### Search for the strain along [110] under uniaxial stress that gives Pt (fcc) the wanted density

For Pt (fcc), the strain along [110] under uniaxial stress was sought at which the calculated density equals 21.345 g/cm³ within 0.010 g/cm³. All runs used MEAM in LAMMPS. At 0, +1.5, +3 and +4.5 %, and at no other setting, runs could be performed.

At 0 %, the initial value is 21.555 g/cm³. Because stretching a crystal usually lowers its density, a result that is too high points to +3 % as the next setting. That run gives 21.413 g/cm³. The linear estimate based on the last two runs is about +4.4 %. Running at the nearest available setting, +4.5 %, yields 21.341 g/cm³. Since this is within the tolerance, no further runs are needed, and the search is complete after three runs.